We search 9 crystals of space group P3m1 that contain tin for one with a minimum optical phonon frequency of 39.31 cm⁻¹. A deviation of up to 3.00 cm⁻¹ is accepted. Each candidate is calculated in turn with PET-OMat-S in UPET. We already have the bulk modulus of each candidate from earlier calculations. The values are as follows.

| candidate | bulk modulus (GPa) |
|---|---|
| MgSnN2 | 111.3 |
| Mg4SiSn3As8 | 42.8 |
| Ni4Cu5Sn3 | 135.9 |
| ZnSnN2 | 123.9 |
| TaSnPbC | 61.4 |
| NbSnPbC | 58.8 |
| Y2MgAu2Sn | 64.3 |
| VSnPbC | 63.4 |
| Si5Ge5Sn2 | 60.7 |

Within crystals of space group P3m1 that contain tin, crystals with a higher bulk modulus mostly show a higher minimum optical phonon frequency. This comes from earlier results. It guides which candidate we try.

The first crystal tried is TaSnPbC. The result is 29.93 cm⁻¹. This is below the target. A higher bulk modulus should help. VSnPbC has a bulk modulus of 63.4 GPa, and its result is 42.25 cm⁻¹. The value for VSnPbC is 42.25 cm⁻¹. This meets the target of 39.31 cm⁻¹.